This search looks for the pressure at which the Young's modulus of Mg2Ge (antifluorite) comes to 115.62 GPa, within 1.00 GPa. Each run uses PBEsol in VASP. Only the values 0, 1.5, 3 and 4.5 GPa can be sampled in the calculations.

We start at 0 GPa. The result is 101.89 GPa. Run one used the outermost setting, and the value came out too low. The remaining settings are all on one side. The search moved to 3 GPa. This run gave 115.86 GPa. This is within the tolerance of the target. The search ends here. The runs, interpolated, place an exact 115.62 GPa at about 2.95 GPa.